Which of the crystals of space group I4/mmm that contain sulfur has the wanted mean nearest-neighbour distance

Our target is a mean nearest-neighbour distance of 2.85 Å, with a tolerance of 0.02 Å, somewhere among 12 crystals of space group I4/mmm that contain sulfur. We calculate the candidates one by one with PBEsol in VASP.

Each candidate's mean atomic mass is known in advance. The values are:

| candidate | mean atomic mass (u) |
|---|---|
| Sr2IrS2O2 | 66 |
| Y2CuS4 | 53 |
| MgPb2SeS2 | 97 |
| Cd2Hg4Sn2Te7S | 137 |
| La2CuS4 | 67 |
| Ge2SnS3 | 60 |
| Ge3SeS2 | 60 |
| Sn3Se2S | 91 |
| Cd2SnS3 | 73 |
| Sc2CuS4 | 40 |
| Ba2Co2S2OF2 | 57 |
| Sn5S4O | 74 |

To choose the next candidate, the workflow relies on earlier results for crystals of space group I4/mmm that contain sulfur: in these, a higher mean atomic mass mostly comes with a larger mean nearest-neighbour distance.

First up is Y2CuS4, with a result of 2.44 Å.

The target lies above this result, so the search continues with MgPb2SeS2, which has a higher mean atomic mass of 97 u. It yields 2.72 Å.

That is too low, so the next candidate has a higher mean atomic mass: Cd2Hg4Sn2Te7S, with 137 u. It gives 2.93 Å.

After three runs, the workflow stops without finding a suitable crystal. The earlier results and the search rule point to a mean atomic mass between 97 u and 137 u. No candidate left to try lies in that interval, and the nearest value we obtained was 2.93 Å, for Cd2Hg4Sn2Te7S.